## Adjustment of the mean nearest-neighbour distance of GaInSbP (Pmm2) by variation of the biaxial strain in the (100) plane

The mean nearest-neighbour distance of GaInSbP (Pmm2) is to be brought to 2.558 Å, within 0.002 Å, by choice of the biaxial strain in the (100) plane. Runs at several settings are calculated with r2SCAN in VASP 6.6.1. No settings other than -2.4, -1.2, 0, +1.2 and +2.4 % are accessible for the runs.

The first run is made at 0 %, and 2.530 Å is obtained. It is known that stretching a crystal usually moves its atoms apart. With the current value too low, the search was therefore moved to +2.4 %, which gave 2.557 Å. Since the tolerance is satisfied, the search stops at this point, after two runs.